The strain along [100] under uniaxial stress is varied until the mean nearest-neighbour distance of BaSrTi2O6 (Pm) comes to 2.0708 Å, within 0.0020 Å. The runs use PBE in GPAW. Only -3, -1.5, 0, +1.5 and +3 % are possible as settings for the runs.

The first run, at 0 %, gives 2.0629 Å. The value lies below the target. Since the direction is not yet known, a second run follows at −3 %. It gives 2.0741 Å. Drawing a straight line through the last two results puts the target near −2.1 %. The next run is at −1.5 %, the nearest setting available, and gives 2.0661 Å. The target of 2.0708 Å falls between two neighbouring settings, −3 % and −1.5 %. Neither result is close enough. The closer of the two is −3 %, which gives 2.0741 Å. Drawing a straight line between the results, the target corresponds to about −2.4 %.